### Finding a target band gap among crystals that contain oxygen

We search 12 crystals that contain oxygen for a band gap of 3.174 eV, within 0.100 eV. Each candidate is calculated in turn with r2SCAN in VASP.

The formation energy of each candidate is known from earlier calculations. The values are listed below.

| candidate | formation energy (eV/atom) |
|---|---|
| GaInCuO4 (R3m) | -1.58 |
| Ti2GePbO6 (P4mm) | -2.49 |
| MgZnCd2O4 (Pm) | -1.73 |
| AlBiO3 (R3m) | -2.31 |
| LaLuAl2O6 (Fm-3m) | -3.56 |
| Mg2TaSb3O12 (Cmm2) | -2.31 |
| Sr2InPO6 (P4/mmm) | -2.36 |
| La4SiO8 (C2/m) | -3.35 |
| KZr2BiO6 (P4/mmm) | -2.79 |
| Sb2O3 (P4_2/mcm) | -1.09 |
| InBiO3 (Cm) | -1.52 |
| In2O3 (R-3c) | -1.86 |

Earlier results for crystals that contain oxygen show that those with a higher formation energy mostly have a smaller band gap. This guides the choice of candidate.

InBiO3 is calculated first. It gives 2.844 eV.

The value falls short of the target. A lower formation energy is called for. MgZnCd2O4 has -1.73 eV/atom and gives 0.943 eV.

For MgZnCd2O4, the value moved away from the target, contrary to the rule of thumb. The formation energy alone does not decide the result. We continue. Since the result is too low, KZr2BiO6 comes next. Its formation energy of -2.79 eV/atom is lower. The calculation gives 2.501 eV.

The last two results suggest, on a straight line, a formation energy of about -3.25 eV/atom. So La4SiO8 comes next, with -3.35 eV/atom. It gives 3.220 eV.

This crystal meets the target of 3.174 eV. No more candidates need testing.